Target for this series: a band gap of 1.95 eV for ZnS (P6_3mc), within 0.02 eV, by adjusting the biaxial strain in the (0001) plane. Calculations are done with PBE in VASP. It should be recorded that runs were possible at 0, +1.2, +2.4 and +3.6 % and at no other settings.

Starting at +2.4 %, the calculation yielded 1.83 eV. The value falls short of the target, and one run alone does not indicate the direction. A second run at 0 % gave 2.04 eV. The last two results, joined by a straight line, indicate roughly +1.0 %. At +1.2 %, the closest setting, the result was 1.96 eV. The result agrees with the target of 1.95 eV within the tolerance, so no further runs are needed. The search took three runs.